Screening crystals that contain arsenic by band gap

Goal: among 13 crystals that contain arsenic, one with a band gap of 4.9 eV, within 0.1 eV. Candidates run one by one with PBEsol in Quantum ESPRESSO. Before these runs, each structure was relaxed with PBE. Known mean atomic mass of the candidates:

| candidate | structure | mean atomic mass (u) |
|---|---|---|
| Ga2InAs2P | P3m1 | 73 |
| Ca2Mg4Bi3As | Cm | 88 |
| Al3Ga4Sb3As4 | R3m | 73 |
| K2CuAs | Cmcm | 54 |
| RuOsAs4 | P2/m | 98 |
| Al4Sb3As | P3m1 | 69 |
| NbSb2AsO10 | Amm2 | 41 |
| AlGaIn4As5P | Cm | 80 |
| AsH4F | P6_3mc | 16 |
| SrRu2As2 | I4/mmm | 88 |
| TaNb2AsO10 | Pm | 43 |
| AlIn2As2P | I-4m2 | 73 |
| K4Ag2SbAs | Amm2 | 71 |

The choice is guided by earlier results for crystals that contain arsenic: where the mean atomic mass is higher, the band gap is mostly smaller. The first candidate, AlGaIn4As5P, gives 0.0 eV. That is too low, so the next candidate has a lower mean atomic mass: AsH4F, with 16 u. It gives 5.0 eV. This crystal lies within tolerance of the target, and the search is complete.